Finding a target band gap among crystals that contain gallium

This search covers 12 crystals that contain gallium. The target is a band gap of 4.21 eV, within 0.20 eV. We run r2SCAN+rVV10 in the unnamed plane-wave code for one candidate at a time. Earlier calculations provide one more number per candidate, the formation energy. See the table.

```
candidate    structure  formation energy (eV/atom)
AlGa2As2P           Pm                      -0.517
CrGa2S4          P-3m1                      -0.886
Ti2GaC            R-3m                      -0.865
GaCu2Ag4Sn        Amm2                       0.065
ZnAlGaO4          Imma                      -2.502
LaGa2BiO6        I-42m                      -2.352
GaInN2            P3m1                      -0.348
TaGaO4            P2/c                      -2.745
SrAlGaSe4       P4/nbm                      -1.345
Ga5SbTe7Se2       P3m1                      -0.241
GaBP2            P-6m2                       0.400
AlGaPN            P3m1                      -0.509
```

Among crystals that contain gallium, the band gap is mostly smaller where the formation energy is higher. This is known from earlier results. We choose candidates with it in mind.

For GaInN2, the first candidate, the band gap is 0.66 eV. The result is too low. Next comes a crystal with a lower formation energy. We take TaGaO4 (-2.745 eV/atom) and get 4.11 eV. The search ends here, after two runs. This is the crystal we looked for.